**Selecting a crystal from crystals that contain indium by its band gap**

Which of 10 crystals that contain indium has a band gap of 2.552 eV, within 0.060 eV? To answer this, the band gap was calculated one candidate at a time using r2SCAN in the unnamed code. Each candidate is listed below together with its mean atomic mass, which was known in advance.

\begin{tabular}{lrr}
\hline
candidate & structure & mean atomic mass (u) \\
\hline
GaIn3P4 & P3m1 & 67.26 \\
Ti3In & Pm-3n & 64.61 \\
AlIn2AsP2 & Cm & 65.58 \\
KInP2S7 & C2 & 40.03 \\
AlGa4InN6 & Cmmm & 42.06 \\
InCu5 & P-62m & 72.09 \\
In4AsP3 & R3m & 78.39 \\
InPd5 & P-62m & 107.82 \\
ZrHfIn2N4 & Imma & 69.42 \\
InP & WC type & 72.90 \\
\hline
\end{tabular}

Since earlier results for crystals that contain indium show that a higher mean atomic mass generally comes with a smaller band gap, this was used as a guide in the search. The search begins with AlGa4InN6, for which the calculation gives 0.644 eV. Because the last result is too low, KInP2S7 was taken next, as its mean atomic mass of 40.03 u is lower, and the calculation gives 2.520 eV. That is within the tolerance, which identifies this crystal as the one being searched for.